**Selecting from crystals of space group P2/m a crystal with a chosen minimum direct gap**

Here the search runs over 8 crystals of space group P2/m. The aim is a minimum direct gap of 3.45 eV, within 0.10 eV, and each candidate is calculated separately with PBE0@PBE in GPAW 26.7.0. A word on the structures: they were relaxed with PBEsol before the calculations reported here.

What we know in advance is the mean atomic mass of each candidate, shown in the table below.

```
candidate,mean atomic mass (u)
MgAlSe2I,67.23
BaSrAs4O12,39.81
BaSrP4O12,30.05
BaSrNb4O12,43.81
InAlN2,42.45
BaSrSb4O12,50.22
TaNbO5,50.55
Si3SnO8,27.58
```

The choice is guided by what earlier results show for crystals of space group P2/m: a higher mean atomic mass usually comes with a smaller minimum direct gap.

1. First we calculate BaSrNb4O12, which gives 6.35 eV.
2. This is too high, so the next candidate should have a higher mean atomic mass: MgAlSe2I, with a mean atomic mass of 67.23 u. It gives 2.92 eV.
3. Since the value is too low, the next candidate is TaNbO5, with a lower mean atomic mass of 50.55 u. Its result is 5.26 eV.

Taken as a whole, the search leads to a plain conclusion. According to both the results and the rule that steered the search, a crystal meeting the target of 3.45 eV would need a mean atomic mass between 50.55 u and 67.23 u. None of the remaining candidates has a mean atomic mass in that range, so no further run followed the three runs already made. Of the crystals computed, MgAlSe2I came closest, with 2.92 eV.